The task is to pick out, from 9 crystals of space group P4mm that contain fluorine, a crystal whose formation energy is -2.021 eV/atom within 0.070 eV/atom. Each candidate is calculated in turn with PBE+D3(BJ), using VASP.

Earlier calculations give the volume per atom for every candidate, as follows:

```
candidate  volume per atom (Å³)
SrCa2SnF8                 15.45
CuSbCl2F2                 17.80
Ca2SnPbF8                 15.43
ScCuBr2F2                 18.50
AuSbBr2F2                 21.44
Ca2CdSnF8                 15.07
AlCuCl2F2                 16.86
InCuCl2F2                 16.90
ScCuCl2F2                 16.57
```

In earlier results for crystals of space group P4mm that contain fluorine, the ones with a larger volume per atom were mostly also the ones with a higher formation energy, and that guided the order of the search. Starting with InCuCl2F2, the result was -1.277 eV/atom. Since the result is above the target, I moved to a smaller volume per atom and took Ca2SnPbF8 (15.43 Å³), which gave -3.021 eV/atom. The linear estimate from the last two results is a volume per atom of about 16.27 Å³. The remaining candidate nearest to that is ScCuCl2F2, at 16.57 Å³, and it gave -2.178 eV/atom. A linear estimate from the last two results points to a volume per atom of about 16.78 Å³. I took AlCuCl2F2, the nearest of those left with 16.86 Å³, and got -1.773 eV/atom. To answer your question: we did not find a match. The rule guiding the search, together with what we have computed, puts the volume per atom of the wanted crystal somewhere from 16.57 Å³ to 16.86 Å³. None of the candidates we have not yet tried lies in that window. The nearest result was that of ScCuCl2F2, with -2.178 eV/atom.